This entry seeks, among 11 crystals that contain antimony, one with a band gap of 2.446 eV, within 0.070 eV. The band gap is calculated for one candidate at a time with PW91 in GPAW. The crystal structures had been relaxed with PBE before these calculations.

Each candidate's mean atomic mass, known beforehand, is given in the following table.

```json
[
  {"candidate": "Li16Sb2N8O", "structure": "R-3", "mean atomic mass (u)": 18},
  {"candidate": "Li2TaSbO6", "structure": "P4/m", "mean atomic mass (u)": 41},
  {"candidate": "GaAlSb2", "structure": "R3m", "mean atomic mass (u)": 85},
  {"candidate": "Sb4Te3S3", "structure": "C2/m", "mean atomic mass (u)": 97},
  {"candidate": "Ga4Sb3As", "structure": "P3m1", "mean atomic mass (u)": 90},
  {"candidate": "Mn2BiSb", "structure": "P-6m2", "mean atomic mass (u)": 110},
  {"candidate": "Fe4SbP", "structure": "P4mm", "mean atomic mass (u)": 63},
  {"candidate": "GeBiSbSe4", "structure": "I-4m2", "mean atomic mass (u)": 103},
  {"candidate": "K2Cd2SbP", "structure": "P3m1", "mean atomic mass (u)": 76},
  {"candidate": "Al4Sb2AsP", "structure": "Pm", "mean atomic mass (u)": 57},
  {"candidate": "Al4Sb2AsP", "structure": "Pmm2", "mean atomic mass (u)": 57}
]
```

Earlier results for crystals that contain antimony show that those with a higher mean atomic mass mostly have a smaller band gap. This guides the choice among the candidates.

1. A first calculation, for Li2TaSbO6, yields 1.664 eV.
2. Since the result falls short of the target, Li16Sb2N8O follows, its mean atomic mass being lower at 18 u. The result is 2.405 eV.

That value meets the target of 2.446 eV, so this crystal is the one looked for.